**Working out the biaxial strain in the (001) plane needed for a given density in Zr2Si (I4/mcm)**

We wanted to find the biaxial strain in the (001) plane at which Zr2Si (I4/mcm) had a density of 5.804 g/cm³, give or take 0.020 g/cm³. For that we ran PBEsol in VASP. Only the settings 0, +1.5, +3 and +4.5 % are admissible for the calculations.

Our first try was at 0 %, which came out at 6.174 g/cm³.

Since stretching a crystal usually lowers its density, and our value was too high, we went to +3 % next. It came out at 5.924 g/cm³.

The linear estimate from the last two runs put the target at about +4.4 %, so we went to +4.5 %, the nearest available setting. That gave 5.799 g/cm³.

So we had hit the target within the tolerance and stopped.

The table below lists every run described above, in the order they were made.

```
strain (%)  density (g/cm³)
0                     6.174
3                     5.924
4.5                   5.799
```